Search among crystals of space group Cmm2 that contain selenium for a set lattice parameter b

We search 10 crystals of space group Cmm2 that contain selenium for a lattice parameter b of 9.0131 Å, allowing 0.0600 Å. The lattice parameter b of each candidate is computed separately with PBE in VASP. The known mean atomic mass of all candidates is listed in the following table.

```
candidate      mean atomic mass (u)
CdHg3Te2Se2                   140.9
SrZrAg2Se4                     88.8
TaCu3Se2S2                     74.2
Zn3CdTeSe2S                    78.3
MgZn2CdSe2S2                   61.2
Zn2CdSnTe2Se2                  96.9
Zn2BeCdTe2Se2                  83.2
ZrHfTi2Se8                     83.1
NbCu3Se2S2                     63.2
VCu3Se2S2                      58.0
```

In earlier results for crystals of space group Cmm2 that contain selenium, the mean atomic mass and the lattice parameter b mostly rose together, with a higher mean atomic mass matching a larger lattice parameter b. This informs which candidate comes next.

Starting with CdHg3Te2Se2, we obtain 9.1299 Å. To bring the value down, the next candidate has a lower mean atomic mass. This is Zn2CdSnTe2Se2 at 96.9 u, giving 9.6013 Å. The result for Zn2CdSnTe2Se2 moved away from the target, against the rule of thumb, so the mean atomic mass is not all that counts. The search continues. Since the value is above the target, we turn to TaCu3Se2S2, with a lower mean atomic mass of 74.2 u. It returns 8.1278 Å. Linear estimate from the last two results: a mean atomic mass of about 87.8 u. The nearest remaining candidate, SrZrAg2Se4 at 88.8 u, gives 9.8133 Å. From the last two results, a linear estimate points to a mean atomic mass of roughly 81.9 u. Among those left, ZrHfTi2Se8 is closest with 83.1 u. It returns 8.9853 Å. That meets the target of 9.0131 Å within the tolerance. The search ends here, after five runs.